Which of 14 crystals of space group R3m that contain sulfur has a band gap of 1.15 eV, within 0.06 eV? The band gap is calculated with PBE in Quantum ESPRESSO, one candidate at a time. The following table lists the mean atomic mass of each candidate, which is already known.

| candidate | mean atomic mass (u) |
|---|---|
| SrMgSO | 40.00 |
| Zn5Cd2Te6S | 96.38 |
| Zn5Se4S | 67.48 |
| Rb4MoSeS3 | 68.11 |
| MgZn4Se2S3 | 53.99 |
| Zn4CdTe2S3 | 72.53 |
| Hg5Te2Se2S | 144.82 |
| AgPb4Se4S4 | 106.21 |
| Cd7Se5S2 | 88.99 |
| Zn7Se5S2 | 65.47 |
| Sn2Pb5Se2S5 | 113.69 |
| VCu3Se3S | 63.82 |
| Mg3Cd2TeS4 | 55.36 |
| Mg3Zn4Se5S2 | 56.67 |

Earlier results for crystals of space group R3m that contain sulfur show that those with a higher mean atomic mass mostly have a smaller band gap. This guides the choice of candidates. Starting with Hg5Te2Se2S, the result is 0.00 eV. The value lies below the target. The next candidate has a lower mean atomic mass: Zn5Cd2Te6S, at 96.38 u, which gives 0.23 eV. The result falls short of the target, so the search turns to a lower mean atomic mass. With Mg3Zn4Se5S2, whose mean atomic mass is 56.67 u, the value is 1.45 eV. The last two results, joined by a straight line, point to a mean atomic mass near 66.43 u. The closest remaining candidate, Zn7Se5S2 (65.47 u), gives 1.18 eV. The crystal therefore meets the requirement, and the search stops after four runs.